**Finding a crystal with a target mean nearest-neighbour distance among crystals that contain palladium**

This search runs through 13 crystals that contain palladium, one PET-OMat-S calculation in UPET 0.3.1 at a time, until a mean nearest-neighbour distance of 2.479 Å, within 0.030 Å, turns up.

The following table gives the known mean atomic mass of each candidate.

```
candidate	structure	mean atomic mass (u)
MnFePd3Pt3	Amm2	127
Au2PdSn	Heusler	155
Na2PdC2	P-3m1	35
AgAu2PdPt2	Amm2	166
Li2AgAuPd2O4	Pmm2	60
ZrPdSi2	P4/mmm	63
LaMg2Pd9	R-3m	95
CuAg3Pd2Sn2	Amm2	105
CoNi2Pd2	R3m	78
Pd2SiGe	P2_1/c	78
ZrHf2PdSi4	Pm	83
Pd3Pt3Si2Ge	Pm	115
AlGaCoPd	P4mm	66
```

The search draws on a trend in earlier results for crystals that contain palladium. Those with a higher mean atomic mass mostly show a larger mean nearest-neighbour distance.

The search starts with Li2AgAuPd2O4. Its mean nearest-neighbour distance is 2.069 Å.

That is too low, so we pick a crystal with a higher mean atomic mass: Pd3Pt3Si2Ge, with 115 u. It gives 2.487 Å.

This crystal fits the target, and the search finishes after two runs.